For CuPd (CsCl type), the biaxial strain in the (001) plane giving a volume per atom of 13.055 Å³, within 0.008 Å³, was sought. The runs used PBEsol in VASP 6.6.1. Runs were available for -2, -1, 0, +1 and +2 %, and only for these.

At 0 %, the starting point, the result was 13.005 Å³. It is known that stretching a crystal usually gives it more volume. With the value too low, +1 % was chosen next and gave 13.056 Å³. The result lay within the tolerance of the target, so no further runs were made.